# Setting the volume per atom of PtMo (Pmma) by varying the strain along [001] under uniaxial stress

Calculations with LAK in VASP are used to find a strain along [001] under uniaxial stress for PtMo (Pmma). At that setting, the volume per atom should equal 15.625 Å³ within 0.008 Å³. The choice of setting is limited. A run can be made at -1, -0.5, 0, +0.5 and +1 % only.

We begin at +1 %. The result is 15.732 Å³. So far the result is too high. It is known that stretching a crystal usually gives it more volume. The search therefore moves to +0.5 %. The value there is 15.689 Å³.

Progress was made, but not enough. Moving further, to -0.5 %, we obtain 15.606 Å³. Between -0.5 % and +0.5 % the value must pass the target. The setting 0 % lies in that interval. It gives 15.647 Å³. The settings -0.5 % and 0 % are neighbours, and the target of 15.625 Å³ lies between their results. Neither result is within the tolerance. The closest is -0.5 %, with 15.606 Å³. A straight line between the two results reaches the target at about -0.27 %.